### Biaxial strain in the (001) plane and the minimum direct gap of TiZnCdSe4 (I-4)

The biaxial strain in the (001) plane is sought at which the minimum direct gap of TiZnCdSe4 (I-4) comes to 1.21 eV, to within 0.02 eV. Runs use PBEsol with GPAW. The entries for this crystal cover -3, -1.5, 0, +1.5 and +3 % and no other settings.

At 0 %, the starting point, the result is 1.30 eV.

The value lies above the target, and a probe at -1.5 % follows to find the direction. It returns 1.22 eV.

The result lies within the tolerance, and the search stops here.